Problem: find the biaxial strain in the (001) plane for which the electronic permittivity of AlN (rock salt) is 5.11, within 0.01. Method: calculations with PBEsol, carried out in VASP. Keep in mind that the crystal can be computed at -3.6, -2.4, -1.2 and 0 % only.

The first run, at 0 %, gives 5.15.

Next comes -1.2 %, which gives 5.11. It is chosen because the first run, made at the extreme setting, gave a value that was too high, so only settings on the opposite side are left to try.

Since this value lies within the tolerance, no further run is needed.